We searched for the thickness of a film with (11-20) faces that brings the mean nearest-neighbour distance of ScTe (NiAs type) to 2.87 Å within 0.01 Å, calculating each setting with r2SCAN in the unnamed code. Calculations are available only at 6.1, 10.1, 14.1 and 18.2 Å, so the answer is limited to these settings.

A first calculation at 6.1 Å yields 2.85 Å. With the first run at an extreme setting giving too low a value, there was only one way to go, and 14.1 Å was run next, giving 2.89 Å. Since the results at 6.1 Å and 14.1 Å bracket the target, the next run was at 10.1 Å, in between. It gives 2.87 Å. With this the target of 2.87 Å is met within the tolerance, and the search is complete.